**Matching a set electron affinity for SiC (zinc blende) by varying the thickness of a hydrogen-capped film with (110) faces**

The aim is to find the thickness of a hydrogen-capped film with (110) faces at which the electron affinity of SiC (zinc blende) reaches 2.7 eV, to within 0.1 eV. This is determined from calculations with PBEsol in VASP. Structural relaxation was carried out separately, with PBE, before these values were calculated. Results can only be obtained for 6.2, 10.8, 15.5 and 20.1 Å.

Starting at 15.5 Å, the result is 3.5 eV. This lies above the target. To establish the direction, a second run is carried out at 10.8 Å, which gives 3.4 eV. Still short of the target, though in the right direction. Going further, to 6.2 Å, gives 2.8 eV. This meets the target within the tolerance, so the search is complete after three runs.